We have 11 crystals that contain hafnium and want the one whose minimum direct gap is 3.0 eV, within 0.1 eV. Each candidate gets its own PBEsol calculation in Quantum ESPRESSO, one after another.

Here is the formation energy for each candidate, taken from earlier calculations:

\begin{tabular}{lrr}
\hline
candidate & structure & formation energy (eV/atom) \\
\hline
Ba2SrHf3O9 & P4/mmm & -3.47 \\
HfSi2Ge3N8 & C2 & -0.69 \\
ZrHfTiPb3O9 & P3m1 & -2.52 \\
Zr2Hf2TiO10 & R-3m & -3.40 \\
HfSnO4 & Pnc2 & -2.67 \\
BaSrHf2O6 & Pmm2 & -3.47 \\
Hf3N2O3 & Cmc2\_1 & -2.77 \\
ZrHf3O8 & P-42m & -3.60 \\
KLaHf2S6 & P4/mmm & -1.65 \\
Sr3ZrHfO7 & I4mm & -3.31 \\
HfTiSiGeO8 & I-4m2 & -2.76 \\
\hline
\end{tabular}

Earlier results for crystals that contain hafnium show that a higher formation energy mostly goes with a smaller minimum direct gap, and we use that to pick the next candidate.

First up is BaSrHf2O6, which gives 4.0 eV.

The value lies above the target. A crystal with a higher formation energy should help, so HfSnO4 (-2.67 eV/atom) is next, giving 3.0 eV.

That matches the target of 3.0 eV, so this is the crystal the search was after.